We sought, among 11 films with (100) faces, a crystal with a work function of 4.617 eV, within 0.070 eV. The work function was calculated for one candidate at a time with PBE in GPAW 26.7.0. For reference, the values of mean nearest-neighbour distance obtained in earlier calculations are summarised below for all candidates.

| candidate | crystal structure | film | mean nearest-neighbour distance (Å) |
|---|---|---|---|
| RuW2Mo2(100) | – | 13 Å, Ru at the surface | 2.6142 |
| KZn2Ga2(100) | P4/nmm | 6.7 Å | 2.7496 |
| Nb2W5Mo3(100) | – | 8 Å, Nb at the surface | 2.6757 |
| TaVSe4(100) | Cmmm | 8.7 Å | 2.4526 |
| Cu2Sb(100) | P4/nmm | 8.1 Å | 2.5634 |
| AlSb(100) | I-4m2 | 5.5 Å | 2.9030 |
| Ga2GeSn(100) | – | 11 Å, Ge at the surface | 2.7719 |
| NbVAsP(100) | Imm2 | 5.0 Å | 2.4598 |
| WSiGe(100) | I4mm | 9.9 Å | 2.6104 |
| LuZrSb(100) | I4/mmm | 8.5 Å | 3.0455 |
| CaYAgGe(100) | C2/m | 16.6 Å | 2.8857 |

Earlier results for films with (100) faces show that those with a larger mean nearest-neighbour distance mostly have a smaller work function, and this trend was used to guide the choice of candidates.

Starting with LuZrSb(100), the calculated work function is 3.740 eV.

Being below the target, this result points to a smaller mean nearest-neighbour distance. Ga2GeSn(100), with 2.7719 Å, was therefore calculated next and gives 4.194 eV.

A straight line through the last two results puts the target at a mean nearest-neighbour distance of about 2.5170 Å. Of the remaining candidates, Cu2Sb(100) comes closest (2.5634 Å), and it gives 4.665 eV.

The search thus ends with this crystal, whose value agrees with the target of 4.617 eV within the tolerance.